Using PBE in CP2K 2026.2, we searched for the share of Nb replaced by Ta at which the volume per atom of Nb2N (P-31m) came to 13.372 Å³, within 0.010 Å³. Because runs were possible at 0, 33.3, 66.7, 83.3 and 100 % only, the search was restricted to this set of settings.

I started at 33.3 %, which gave 13.480 Å³.

The value was above the target. Since one run could not show the direction, a second run was made at 0 %, which gave 13.552 Å³.

A linear estimate from the last two runs put the target at about 83 %. The closest setting available was 83.3 %, and the run there gave 13.365 Å³.

The result was within the tolerance, and the search ended here after three runs.

The following table summarises the runs described above in the order in which they were performed.

| share replaced (%) | volume per atom (Å³) |
|---|---|
| 33.3 | 13.480 |
| 0 | 13.552 |
| 83.3 | 13.365 |